To find the biaxial strain in the (100) plane at which TiO2 (Pbca) has a density of 4.088 g/cm³ (within 0.010 g/cm³), I ran rigid-ion Morse calculations in LAMMPS. Runs are restricted to the following settings: -1.5, 0, +1.5 and +3 %.

I started at +1.5 %, which gives 4.017 g/cm³. So far the value is too low. The next setting follows from the fact that stretching a crystal usually lowers its density, which points to -1.5 %. Its result is 4.161 g/cm³. From the last two runs, a linear estimate lands at about 0.0 %. At 0 %, the closest setting available, the result is 4.089 g/cm³. That result is within the tolerance of the target, which ends the search.